The question is at which strain along [0001] under uniaxial stress the mean nearest-neighbour distance of HfN (NiAs type) reaches 2.2616 Å, within 0.0008 Å. Calculations with HSE06 in the unnamed plane-wave code answer it. Only the settings -2.25, -1.5, -0.75 and 0 % are available for runs.

The search starts at 0 %. The result is 2.2638 Å. Status: the value is too high. Known relation: stretching a crystal usually moves its atoms apart. Next setting: -0.75 %. Result: 2.2597 Å. The search ends without a match. The target, 2.2616 Å, falls between the results for -0.75 % and 0 %. These two settings are adjacent. Neither lies within the tolerance. The best result is 2.2597 Å, obtained with -0.75 %. Interpolating linearly gives about -0.40 %.